# Which pressure gives Al2Ga2P3N (R3m) the lattice parameter c we want?

For Al2Ga2P3N (R3m), the aim is a lattice parameter c of 35.9788 Å, within 0.0300 Å. The question is what pressure gets there, and PBEsol calculations in VASP answer it. The calculations can only be run at a fixed set of settings: 0, 1.5, 3 and 6 GPa.

A first calculation is made at 0 GPa. It returns 36.5042 Å. The result so far is too high, and physics points the way: pressure usually shortens the lattice parameters. Moving accordingly to 3 GPa gives 36.2115 Å. A linear estimate puts the target at about 5.4 GPa. With 6 GPa as the closest available setting, the calculation returns 35.9637 Å. Close enough: the search is complete.